# Reaching a chosen lattice parameter c in Si3GeO8 (Immm) by adjusting share of Si replaced by Sn

The question here concerns Si3GeO8 (Immm): what share of Si replaced by Sn brings its lattice parameter c to 6.205 Å, give or take 0.060 Å? Calculations with PBE, carried out in ABINIT, provide the answer. In answering it, we can draw only on calculations at 0, 33.3, 66.7 and 100 %, the settings at which runs are possible.

A first calculation at 33.3 % returns 6.373 Å.

The result is too high, but a single run leaves the direction open. A second calculation at 100 % gives 6.700 Å.

Since the value moved away from the target, we reverse and try 0 %, which gives 6.091 Å.

No available setting reaches the target. The two neighbouring settings 0 % and 33.3 % bracket 6.205 Å, yet both results miss it by more than the tolerance. Of these, 0 % comes closest with 6.091 Å, and a linear interpolation places the target at about 13 %.